PBEsol calculations in Quantum ESPRESSO 7.5 are used to find the pressure at which the lattice parameter a of Al2GaCu2 (P3m1) equals 4.080 Å to within 0.005 Å. Runs are available at 0, 2, 4, 6 and 8 GPa and at no other settings.

We begin at 0 GPa and obtain 4.102 Å. The value obtained so far is too high. Since pressure usually shortens the lattice parameters, the next run uses 4 GPa, which gives 4.054 Å. From the last two results, a linear estimate places the target at roughly 1.8 GPa. The run at 2 GPa, the nearest available setting, yields 4.077 Å. This is within the tolerance, so the search is complete.